## MgPbSe2 (I4/mcm): finding the pressure that gives a wanted density

The aim here is to find the pressure at which MgPbSe2 (I4/mcm) has a density of 6.93 g/cm³, to within 0.03 g/cm³. The runs were done with PBE in VASP. Bear in mind that we can only look at 0, 1, 2 and 4 GPa, since those are the settings for which runs can be done here.

The search begins at 1 GPa, which gives 6.59 g/cm³. The value so far is too low. Since pressure raises the density, the next setting to try is 4 GPa, which gives 6.95 g/cm³. This is within the tolerance of the target, so the search stops here after two runs.